At which biaxial strain in its plane does the minimum optical phonon frequency of MoS2 (single layer) come to 264 cm⁻¹, within 1 cm⁻¹? Calculations with PBE in Quantum ESPRESSO answer this. Runs are possible at 0, +1.2, +2.4 and +3.6 % only.

The first run, at 0 %, gives 277 cm⁻¹.

The first result, from a setting at the end of the range, lies above the target. The remaining settings all lie on one side, and the search picks +1.2 % from them. This run returns 273 cm⁻¹.

A linear estimate from the last two runs puts the target near +3.9 %. The run at +3.6 %, the closest setting available, gives 264 cm⁻¹.

The run at +3.6 % meets the target of 264 cm⁻¹ with 264 cm⁻¹, after three runs in all.